Which share of Hf replaced by Ti gives HfSiC2 (P3m1) a volume per atom of 12.79 Å³ within 0.07 Å³? Calculations with PBE in VASP 6.6.1 answer this. The accessible settings are limited to 0, 33.3, 66.7 and 100 %.

At 0 %, the first calculation yields 13.28 Å³. Since the first run, at the extreme setting, came out too high, the search can only move in one direction. 33.3 % comes next and gives 12.75 Å³. That matches the target of 12.79 Å³ within the tolerance, and the search stops here.